Target: a volume per atom of 12.021 Å³ for MnSbO3 (R3m), within 0.020 Å³. Setting: biaxial strain in the (0001) plane. Method: PBEsol in VASP 6.6.1. Calculations are available only at -3, -2, -1 and 0 %.

We start at -2 %. This gives 12.185 Å³.
So far the value is too high. The next setting is -3 %, chosen because stretching a crystal usually gives it more volume. It gives 12.029 Å³.
The result lies within the tolerance. The search ends after two runs.